### Tuning the band gap of Al2AsP (P-4m2) by strain along [110] under uniaxial stress

This search concerned the strain along [110] under uniaxial stress needed for Al2AsP (P-4m2) to reach a band gap of 1.253 eV, within 0.006 eV. The band gap was calculated with PBE, using Quantum ESPRESSO 7.5. Runs could be performed only at -1.5, -1, -0.5 and 0 %.

A first run was made at 0 % and gave 1.266 eV. Since the first run was at the limit of the range and gave too high a value, every remaining candidate lay on one side of it. The following run used -1 % and returned 1.204 eV. With the target between the results at -1 % and 0 %, the next run was placed at -0.5 % and gave 1.235 eV. Although the target of 1.253 eV fell between the results for the neighbouring settings -0.5 % and 0 %, both missed it by more than the tolerance. The best of them was 0 %, which gave 1.266 eV. A linear estimate put the target at about -0.21 %.

All runs described above are listed below in the order in which they were carried out.

```
strain (%)  band gap (eV)
0                   1.266
-1                  1.204
-0.5                1.235
```